### Setting the band gap of MgO (rock salt) by varying the share of Mg replaced by Zn

At which share of Mg replaced by Zn does the band gap of MgO (rock salt) reach 1.23 eV, within 0.09 eV? Calculations with revPBE in Quantum ESPRESSO answer this. Runs can only be done at 0, 25, 50, 75 and 100 %. Nothing in between is available.

We start at 0 % and obtain 4.40 eV. With the first run at an extreme setting giving too high a value, there was only one way to go, and 50 % was run next, giving 1.48 eV. The target is still ahead in the same direction. At 75 %, the result is 1.05 eV. No available setting meets the tolerance. The neighbours 50 % and 75 % bracket 1.23 eV, and of these 75 % comes closest at 1.05 eV. Linear interpolation puts the target near 65 %.